This entry records a search for the share of Se replaced by S that brings the formation energy of MgZnCd4Se6 (Pm) to −0.840 eV/atom, with a tolerance of 0.009 eV/atom. Each run uses LDA in VASP 6.6.1. Results can only be obtained for 0, 16.7, 50, 83.3 and 100 %.

A first run at 0 % yields −0.665 eV/atom.

A value above the target from the first run, taken at an end of the range, leaves only one direction open. Next in that direction is 16.7 %, with a result of −0.686 eV/atom.

The change was in the right direction but insufficient. At 83.3 %, further along, the result is −0.800 eV/atom.

Continuing in the same direction, the next run at 100 % gives −0.842 eV/atom.

This lies within the tolerance, so the search ends here.